The mean nearest-neighbour distance of MgHgS2 (P-4m2) should come to 2.4637 Å, within 0.0009 Å. Runs with PBEsol in VASP 6.6.1 search for the biaxial strain in the (001) plane that gives it. We can run at -2, -1, 0, +1 and +2 % only.

Starting at +2 % gives 2.4806 Å. The value so far is too high. Since stretching a crystal usually moves its atoms apart, the next run uses 0 %, which gives 2.4718 Å. A straight line through the two latest runs hits the target at about -1.8 %. At -2 %, the nearest available setting, the result is 2.4632 Å. This meets the target of 2.4637 Å within tolerance, and no further runs are needed.